We want the lattice parameter a of LaLuMgO4 (Aem2) to come to 5.510 Å, within 0.004 Å, and ask which pressure achieves this. The answer comes from r2SCAN calculations in VASP 6.6.1. The choice is restricted to 0, 2, 4 and 6 GPa, since these are the only settings at which a run can be made.

The first run, at 4 GPa, gives 5.519 Å. So far the value is too high. Physics gives a clear hint here: pressure usually shortens the lattice parameters. Following that hint, we move to 6 GPa and obtain 5.497 Å. The search ends without a match. Of the two neighbouring settings 4 GPa and 6 GPa, whose results enclose 5.510 Å, 4 GPa comes closest with 5.519 Å, though still outside the tolerance. If we draw a straight line between the two results, it meets the target at about 4.8 GPa.